Choice of share of Al replaced by Ga for a target density in SrAlGe (P-6m2)

For SrAlGe (P-6m2) I look for the share of Al replaced by Ga that brings the density to 4.60 g/cm³ within 0.05 g/cm³. The runs are r2SCAN calculations done in VASP 6.6.1. Calculations can be done at 0, 25, 50, 75 and 100 % and at no other settings.

The run at 100 % comes first and gives 5.13 g/cm³. The first run used a setting at one end of the available range, and its result was too high. Only the settings on one side of it are left, so I run 50 % next. It gives 4.59 g/cm³. This meets the target of 4.60 g/cm³ within the tolerance, so no further run is needed.